### Target minimum direct gap: a search over crystals that contain tin

We search 11 crystals that contain tin for a minimum direct gap of 1.854 eV, within 0.050 eV. Each candidate is calculated in turn with LDA in GPAW. The crystal structures were relaxed beforehand with PBE+D3(BJ). We already have the mean atomic mass for every candidate, as follows.

| candidate | mean atomic mass (u) |
|---|---|
| MgSn5O6 (P4mm) | 59.49 |
| ZnSn3O4 (P4mm) | 60.69 |
| ZnSnTeSe (R3m) | 97.67 |
| ZrSn3SeS7 (P3m1) | 62.56 |
| GeSnBi4Te8 (Cm) | 146.29 |
| MgSnO2 (P4mm) | 43.75 |
| MgSnO2 (Imma) | 43.75 |
| ZnSnBr6 (R3) | 82.94 |
| Sn2SeS3 (Pmc2_1) | 68.76 |
| SiSnSe2S2 (P2/m) | 61.48 |
| ZrSnSe2S2 (P3m1) | 72.00 |

For crystals that contain tin, a higher mean atomic mass mostly goes with a smaller minimum direct gap. The choice of candidate follows this. The first candidate is ZrSn3SeS7. Its minimum direct gap comes out at 0.985 eV. This is too low. A crystal with a lower mean atomic mass is next: MgSnO2 (P4mm), with 43.75 u. It gives 1.865 eV. This crystal is the one that was looked for.